Exercise: the density of Hf2TiMoO8 (Pmm2) as a function of the pressure

Using MACE and MACE-MPA-0, we search for the pressure at which Hf2TiMoO8 (Pmm2) reaches a density of 8.176 g/cm³ within 0.030 g/cm³. Calculations are available only at the following settings: 0, 4, 8 and 16 GPa.

A first calculation at 0 GPa returns 7.937 g/cm³.

The value so far is too low. Because pressure raises the density, the next setting should lie on the side this indicates, so we try 8 GPa. It gives 8.325 g/cm³.

The linear estimate from the last two runs is about 4.9 GPa. Taking the nearest setting, 4 GPa, we find 8.157 g/cm³.

Since this result is within the tolerance of the target, no further run is needed.